### Strain along [0001] under uniaxial stress needed for the target mean nearest-neighbour distance of GaIn2As2P (P3m1)

Goal: the strain along [0001] under uniaxial stress at which the mean nearest-neighbour distance of GaIn2As2P (P3m1) reaches 2.5713 Å, within 0.0010 Å. Calculations with PBE in CP2K answer this. Runs are possible only at 0, +1, +2 and +3 %.

The first result, at +1 %, is 2.5624 Å. So far the result is too low, and stretching a crystal usually moves its atoms apart. The search therefore moves to +2 %, giving 2.5714 Å.

The result meets the target of 2.5713 Å within tolerance, and the search is complete. Exactly 2.5713 Å would follow at about +1.99 %, interpolating between the runs.